# Tuning the volume per atom of GaInSbN (R3m) by biaxial strain in the (0001) plane

This search finds the biaxial strain in the (0001) plane that brings the volume per atom of GaInSbN (R3m) to 22.45 Å³, with a tolerance of 0.03 Å³. All runs were done with MACE-MPA-0 in MACE. Keep in mind that the calculations are available at 0, +0.8, +1.6 and +2.4 % and at no other settings.

We start at 0 %. This gives 22.23 Å³. The current value is too low, and stretching a crystal usually gives it more volume. This points to +0.8 % as the next setting. The run gives 22.45 Å³. The target is met at +0.8 %, with 22.45 Å³.